Which of 13 crystals that contain chromium has a bulk modulus of 259.68 GPa, within 9.00 GPa? I calculate the bulk modulus with PET-OMAD-S in UPET 0.3.1, one candidate at a time. For each candidate, the mean nearest-neighbour distance is known from earlier work, and I collect the values in the following table.

| candidate | structure | mean nearest-neighbour distance (Å) |
|---|---|---|
| CrSi2 | P6_222 | 2.454 |
| Li2CrO4 | Cmcm | 1.747 |
| CrW2O9 | P-3m1 | 1.843 |
| CrWO6 | P4/mbm | 1.836 |
| Cr2B | I4/mcm | 2.155 |
| CrW3 | Fm-3m | 2.673 |
| VCr | CsCl type | 2.490 |
| CrMo3 | Fm-3m | 2.652 |
| CrB | I4_1/amd | 1.953 |
| CrWO6 | P4/nmm | 1.742 |
| CrReO6 | P4mm | 1.736 |
| Cr2MoO9 | Cmmm | 1.803 |
| Cr3Sn | Pm-3n | 2.434 |

To pick candidates, I rely on what earlier results show for crystals that contain chromium: those with a larger mean nearest-neighbour distance mostly have a higher bulk modulus.

The first candidate is CrWO6 (P4/nmm), and its bulk modulus comes out as 56.13 GPa. Since the value is too low, I move to CrW3, whose mean nearest-neighbour distance is larger at 2.673 Å. The result is 280.30 GPa. A straight line through the last two results puts the target at a mean nearest-neighbour distance of about 2.587 Å. Of the candidates left, CrMo3 comes nearest (2.652 Å), and it gives 255.59 GPa. So this crystal is the one I wanted, and I stop here.